Which of the crystals that contain cobalt has the wanted density

Here is how I searched 12 crystals that contain cobalt for a density of 7.12 g/cm³, within 0.20 g/cm³. The runs used PBEsol in VASP, one candidate at a time. Here are the candidates with their known mean atomic masses:

```
candidate              mean atomic mass (u)
Co5Ni2Si2Ge2 (P3m1)                    55.8
Ti3NbCo8 (R3m)                         59.0
Al4CoPtRh2 (P4/mmm)                    71.0
Zr4In5Co2 (P2/m)                       96.1
CoNi2PtSi4 (P2_1/m)                    60.5
CoNi2Si6 (P-3m1)                       38.3
TaAl10Co (R-3)                         42.5
Fe3Co3O8 (R-3m)                        33.7
CoNiSi (half-Heusler)                  48.6
Li4TaCo3O8 (R-3m)                      32.1
AlCoCu (I4mm)                          49.8
Co3PtGe4 (Pm)                          82.8
```

Earlier results help here. For crystals that contain cobalt, those with a higher mean atomic mass mostly show a higher density. So the mean atomic mass guides the search.

1. The first run was for Ti3NbCo8. It gave a density of 8.30 g/cm³.
2. That is too high, so I picked a crystal with a lower mean atomic mass: TaAl10Co, at 42.5 u. It gave 4.65 g/cm³.
3. From the last two results, a linear estimate suggests a mean atomic mass of about 53.7 u. So I ran Co5Ni2Si2Ge2, whose mean atomic mass of 55.8 u is closest. That gave 8.17 g/cm³.
4. A straight line through the two latest results hits the target at a mean atomic mass of about 51.8 u. The best match left is AlCoCu, at 49.8 u, and it gave 7.17 g/cm³.

This one fits, so I stopped here.